**Which of the crystals of four elements has the wanted formation energy**

Among 11 crystals of four elements, I look for one with a formation energy of -0.3676 eV/atom, within 0.0800 eV/atom, calculating one candidate at a time with r2SCAN in GPAW.

The mean atomic mass is known for all candidates, as listed below.

| candidate | mean atomic mass (u) |
|---|---|
| ZrTiPt2Si2 (Pmn2_1) | 98 |
| Al2Ga6As7P (Cm) | 64 |
| LaTa2AlS8 (C2) | 65 |
| Hf4PtSnC4 (P3m1) | 108 |
| ZrHf2NbO8 (P2) | 56 |
| MgSnB2O6 (R-3) | 26 |
| Cs2LiLaCl6 (Fm-3m) | 62 |
| Ba2CdGeO5 (Pmm2) | 60 |
| WMoAsP3 (Cm) | 75 |
| AlInAsP (P3m1) | 62 |
| Cs2NaBiCl6 (Fm-3m) | 71 |

I let earlier results for crystals of four elements guide the choice. In those, the formation energy is mostly higher where the mean atomic mass is higher.

For Al2Ga6As7P, the first candidate, the formation energy comes out at -0.5041 eV/atom.

The value is too low. Next is LaTa2AlS8, with a higher mean atomic mass of 65 u, and it gives -1.2951 eV/atom.

The value for LaTa2AlS8 moves away from the target, which shows that the mean atomic mass is not the whole story. Since the result lies below the target, I pick WMoAsP3, whose mean atomic mass is higher at 75 u. It gives -0.4048 eV/atom.

This meets the target -0.3676 eV/atom within the tolerance, and the search ends with this crystal.